Which of 10 films with (001) faces has an ionisation energy of 6.46 eV, to within 0.08 eV? I answer it with HSE06@PBE in GPAW, one candidate after another. I relaxed the crystal structures beforehand with r2SCAN, a different method from the one behind these values. Earlier calculations give the band gap for each candidate, listed below.

```
candidate     crystal structure                    film  band gap (eV)
MgO(001)              rock salt                  10.5 Å            5.2
SrZrO3(001)                Pnma                   8.6 Å            5.2
CsBaI3(001)                Pnma                  10.1 Å            4.7
PbF2(001)              P4_12_12                   8.0 Å            5.7
Al2O3(001)                 C2/m                  10.9 Å            4.7
MgSe(001)             rock salt                  10.9 Å            2.9
CsI3(001)                  Pnma                  15.7 Å            2.8
Ag4WO4(001)              I4/mmm                   7.3 Å            0.7
CsK2I3(001)                   –  12 Å, K at the surface            4.4
Pb2TeSe(001)               C2/m                  14.5 Å            1.0
```

For films with (001) faces, earlier results show the band gap and the ionisation energy mostly rising together. I use this to pick the next candidate.

The first candidate is MgSe(001), with an ionisation energy of 5.92 eV. Too low, so I move to a larger band gap. CsK2I3(001) has 4.4 eV and comes out at 6.35 eV. The result falls short, so a crystal with a larger band gap comes next. For CsBaI3(001) (4.7 eV) I get 6.18 eV. The result for CsBaI3(001) moves away from the target, against the rule of thumb, so the band gap is not all that counts. Since the result lies below the target, I pick MgO(001), whose band gap is larger at 5.2 eV. It gives 6.50 eV. It falls within the tolerance, so this crystal is the one, found after four runs.